We sought the biaxial strain in the (100) plane at which the in-plane stress of Sc2Ge2O7 (C2/m) reaches -6.31 GPa, within 0.60 GPa, using MACE-MPA-0 calculations in MACE. Only the settings -3, -1.5, +1.5 and +3 % are accessible in the present set of runs.

Starting from +1.5 %, we obtain 2.82 GPa. At this stage the result was too high. It is known that more stretching needs more tensile stress, so -3 % was chosen next, giving -5.92 GPa. This lies within the tolerance, and the search for -6.31 GPa ended after two runs.